This search looks for the pressure that brings the band gap of GaCuO2 (R-3m) to 1.03 eV within 0.02 eV. All runs use LDA in GPAW. Only the settings 0, 5, 10, 15 and 20 GPa were available for the runs.

Starting at 15 GPa, the calculation gives 1.31 eV. This is too high, and one run does not show which way to go, so a second run is made at 10 GPa. It gives 1.23 eV.

From a linear estimate through the last two runs, the target lies near -2.5 GPa, so the next run is at 0 GPa, the closest setting available. It gives 1.02 eV. That result lies close enough to 1.03 eV, so no further run is needed.